### Reaching a target mean nearest-neighbour distance for AlGaInN3 (Cm) by adjusting the strain along [100] under uniaxial stress

Here is our question. At which strain along [100] under uniaxial stress does the mean nearest-neighbour distance of AlGaInN3 (Cm) reach 1.9479 Å, within 0.0009 Å? We answer it with PET-MAD-S 1.6 calculations in UPET. Keep in mind that only a few settings are available. They are -2.4, -1.2, 0, +1.2 and +2.4 %.

First we try 0 %. We obtain 1.9462 Å. The current value is too low. Here the physics helps, since stretching a crystal usually moves its atoms apart. The next setting is therefore +1.2 %. It gives 1.9506 Å. Between 0 % and +1.2 % there are no more settings to try. The target of 1.9479 Å sits between their two results. Both results fall outside the tolerance. We report 0 % as the closest, with 1.9462 Å. A straight line through both results meets the target near +0.5 %.